Using MACE-MPA-0 in MACE 0.3.16, the mean nearest-neighbour distance of 13 crystals of space group Pm is calculated one candidate at a time until one lies within 0.010 Å of 2.465 Å.

Each candidate's mean atomic mass is known beforehand and is given here.

```
candidate    mean atomic mass (u)
HfCdFe2Re2                    129
YAl2GaN4                       34
Ti3MoSi4                       44
Ni2PtIrSi4                     77
CoNi2IrSi4                     60
Ti4Ni3RuSi4                    48
Mn2Rh2Bi3Sb                   133
Si10GeSn                       39
Hf3MoSi4                       93
NiPd2RuGe4                     83
Zr3MoSi4                       60
PtIrSi                        138
Ga2AsP                         61
```

Since earlier results for crystals of space group Pm mostly pair a higher mean atomic mass with a larger mean nearest-neighbour distance, the candidates are chosen accordingly.

A first calculation for Ti4Ni3RuSi4 gives 2.417 Å.

The value is too low, so we turn to CoNi2IrSi4, whose mean atomic mass is higher at 60 u. Its result is 2.316 Å.

Against the rule of thumb, the value for CoNi2IrSi4 departs from the target. The mean atomic mass is therefore only a partial guide, and the search continues. Being below the target, this calls for a higher mean atomic mass. NiPd2RuGe4, at 83 u, gives 2.469 Å.

The crystal matches the target value 2.465 Å within the tolerance, which ends the search.